## Search among films that contain indium for a target band gap

Of 9 films that contain indium, which reaches a band gap of 2.054 eV, within 0.060 eV? Calculations with r2SCAN in the unnamed plane-wave code answer this, one candidate at a time.

For each candidate, the mean nearest-neighbour distance from earlier calculations is:

| candidate | crystal structure | film | mean nearest-neighbour distance (Å) |
|---|---|---|---|
| La2InNi2(100) | P4/mbm | 11.3 Å | 2.684 |
| In4CdSb4S(11-20) | R3m | 4.5 Å | 2.686 |
| AlInBiAs(11-20) | R3m | 11.2 Å | 2.566 |
| AlGaIn2P4(010) | Cm | 6.1 Å | 2.392 |
| InMo3Te3(0001) | P6_3/m | 4.6 Å | 2.707 |
| In5P3N2(11-20) | R3m | 5.8 Å | 2.278 |
| GaInAs2(11-20) | R3m | 6.2 Å | 2.489 |
| LaInCu2O4(010) | C2/m | 3.6 Å | 1.884 |
| GaInBiAs(11-20) | R3m | 11.0 Å | 2.565 |

The choice is guided by earlier results for films that contain indium: a larger mean nearest-neighbour distance usually comes with a smaller band gap.

For In4CdSb4S(11-20), the first candidate, the band gap is 1.477 eV.

The result lies below the target, so GaInAs2(11-20) is tried next, as its mean nearest-neighbour distance is smaller (2.489 Å). It gives 0.633 eV.

Contrary to the rule of thumb, the result for GaInAs2(11-20) moved away from the target, which shows that mean nearest-neighbour distance is not all that counts. To raise the result, a candidate with a smaller mean nearest-neighbour distance is needed. LaInCu2O4(010), at 1.884 Å, gives 2.040 eV.

That is close enough to the target, and this crystal is the one looked for.